**Setting the formation energy of Mg3ZnO4 (Cmmm) by varying the share of O replaced by S**

The share of O replaced by S at which the formation energy of Mg3ZnO4 (Cmmm) reaches −1.4488 eV/atom, within 0.0030 eV/atom, is sought by calculations with SevenNet-0 in SevenNet 0.13.0. Calculations are available for 0, 25, 50, 75 and 100 % only.

A first run at 25 % gives −1.8868 eV/atom. With the value too low and only one run available, the direction is unknown. A second run is therefore made at 50 %, giving −1.4553 eV/atom. The setting is moved on in the same direction to 75 %, as the last step was too short. The result is −1.4490 eV/atom. This is within the tolerance, and the search is ended.